At what pressure does the lattice parameter a of ReMoSe4 (P-6m2) reach 3.2393 Å, within 0.0030 Å? Calculations with PBE+D3(BJ) in VASP 6.6.1 are used to answer this. Calculations are available only at 0, 1.5, 3 and 4.5 GPa.

At 0 GPa, the first run yields 3.2615 Å. It is known that pressure usually shortens the lattice parameters. With the value so far too high, the search moves to 3 GPa, which yields 3.2187 Å. The last two runs, joined by a straight line, point to about 1.6 GPa. At 1.5 GPa, the nearest available setting, the result is 3.2379 Å. With this result inside the tolerance, the search is complete after three runs.